### Finding the biaxial strain in the (001) plane that gives Si5GeN8 (Pm) a chosen band gap

We seek the biaxial strain in the (001) plane at which Si5GeN8 (Pm) has a band gap of 3.99 eV, to within 0.02 eV, and we use PBE in ABINIT to find it. Our calculations admit no settings other than -1.5, -0.75, 0, +0.75 and +1.5 %.

We start the search at 0 %, which gives 3.91 eV. The result lies below the target. Since a single run does not show the direction, we try +0.75 % next and obtain 3.81 eV. Drawing a straight line through the last two results, we expect the target at about -0.60 %. The nearest setting we can use is -0.75 %, which yields 4.00 eV. The result is close enough to the target of 3.99 eV, so no further run is needed.

The following table lists every run described above, in the order in which it was made.

```
strain (%),band gap (eV)
0,3.91
0.75,3.81
-0.75,4.00
```